### Finding the biaxial strain in the (001) plane at which Al2Cu (I4/mcm) has the wanted density

At which biaxial strain in the (001) plane does Al2Cu (I4/mcm) reach a density of 4.39 g/cm³, within 0.01 g/cm³? We settle this with PBEsol calculations done in VASP 6.6.1. The setup allows runs at 0, +0.8, +1.6 and +2.4 % only, and nothing in between.

The first run, at +2.4 %, gives 4.33 g/cm³.

Our current value was too low. Physics helps here: stretching a crystal usually lowers its density. That fixes the side of the next setting, +0.8 %, and the run there gave 4.44 g/cm³.

A straight line through the last two runs reaches the target at about +1.53 %. The nearest setting available is +1.6 %, and it gives 4.39 g/cm³.

That meets the target of 4.39 g/cm³ within the tolerance, which ends the search after three runs.